At which biaxial strain in the (001) plane does the minimum direct gap of Ga3AlAs4 (P-4m2) reach 0.57 eV, within 0.02 eV? PBEsol calculations in GPAW answer this. Runs are possible at -1, 0, +1 and +2 %, and at no other setting.

We begin with 0 %. The result is 0.71 eV.
The value is too high. A single run cannot show the direction, so a second run at +1 % follows and gives 0.57 eV.
We accept this result, since it falls within the tolerance around the target 0.57 eV. The search ends after two runs.